The question is which of 12 crystals of space group P4/nmm that contain oxygen reaches a formation energy of −2.390 eV/atom, to within 0.060 eV/atom. Each candidate is calculated separately with MACE-MPA-0, using MACE.

From earlier calculations, the volume per atom of every candidate is already known:

```
candidate,volume per atom (Å³)
LaCuTeO,20.477
Bi4TeSO4,19.276
BaSrZrSnO6,14.696
La4BiSbO4,23.218
CeRuPO,16.081
YHO,12.620
LaBiTe2O,29.614
Li2TiSiO5,10.496
YClO,16.884
LiLaSO,17.615
BaSrHfTiO6,13.659
LaCuSO,17.083
```

For crystals of space group P4/nmm that contain oxygen, earlier results give a useful rule: when the volume per atom is larger, the formation energy is mostly higher too. The choice below follows this rule.

The first candidate is Bi4TeSO4. Its formation energy comes out as −1.060 eV/atom. This is too high, so the next candidate should have a smaller volume per atom. We take Li2TiSiO5, whose volume per atom is 10.496 Å³. It gives −2.865 eV/atom. From the last two results, a straight line points to a volume per atom near 12.807 Å³. YHO is nearest among those left, with 12.620 Å³, and gives −2.393 eV/atom. No further crystals need to be checked, because this result is within the tolerance. This crystal is the one that was looked for.